### Finding a crystal with a given minimum direct gap among crystals that contain gallium

We have 9 crystals that contain gallium. We look for one with a minimum direct gap of 2.567 eV, within 0.100 eV. Each candidate is calculated separately with r2SCAN, using VASP 6.6.1. Before these calculations, the structures had been relaxed with PBE.

The mean atomic mass of each candidate is already known. It is listed below.

```
candidate          mean atomic mass (u)
Sc2GaInO6 (R3)                     37.0
YAl2Ga3N6 (Cm)                     36.3
GaInAg2O4 (P-6m2)                  58.0
Sc2AlGaO6 (R3)                     28.3
Lu3GaO6 (Cm)                       69.1
LuGa3O6 (R3)                       48.0
Ga4SbAs2P (Pmm2)                   72.7
ScGa3O6 (R3)                       35.0
GaInBN3 (Cm)                       39.6
```

What do earlier results tell us? For crystals that contain gallium, the minimum direct gap is mostly smaller when the mean atomic mass is higher. We pick candidates with this in mind.

1. For GaInBN3, the first candidate, we get 1.580 eV.
2. The value is below the target. The next candidate should have a lower mean atomic mass. We take Sc2AlGaO6, whose mean atomic mass is 28.3 u. The result is 5.166 eV.
3. By a linear estimate, the target needs a mean atomic mass of about 36.5 u. The nearest crystal left is YAl2Ga3N6, with 36.3 u. Its value is 2.615 eV.

The search ends here, since this crystal is the one we looked for.